Search for a wanted Young's modulus among crystals that contain oxygen

The goal is a Young's modulus of 147.2 GPa, within 5.0 GPa, and the candidates are 11 crystals that contain oxygen. Calculations with MACE-MPA-0 in MACE are done for one candidate at a time.

From earlier calculations, the volume per atom is already known for each candidate. The values are as follows.

| candidate | structure | volume per atom (Å³) |
|---|---|---|
| Sc2AlGaCd2O8 | Pm | 12.4 |
| Sc2TiGeO7 | Cm | 13.2 |
| KNaTaAsO6 | F-43m | 11.6 |
| Mg4ZrHfO8 | C2/m | 12.1 |
| Cd2SiGeO6 | R3 | 11.3 |
| ZnO | wurtzite | 12.4 |
| LiCuO2 | R-3m | 8.9 |
| SrCuSeO | Cmcm | 20.6 |
| Y2CuAgO4 | P-6m2 | 16.6 |
| KLaTa2O6 | P4/mmm | 13.3 |
| CsAsH2O4 | P2_1 | 17.1 |

In earlier results for crystals that contain oxygen, the volume per atom and the Young's modulus mostly move in opposite directions, so that a larger volume per atom tends to mean a lower Young's modulus. The candidates are picked with this in mind. The first candidate is ZnO, and its Young's modulus comes out at 109.2 GPa. Since the value is too low, the next choice is Cd2SiGeO6, with a smaller volume per atom of 11.3 Å³. The result is 146.2 GPa. With this result, the search for a crystal near 147.2 GPa is complete.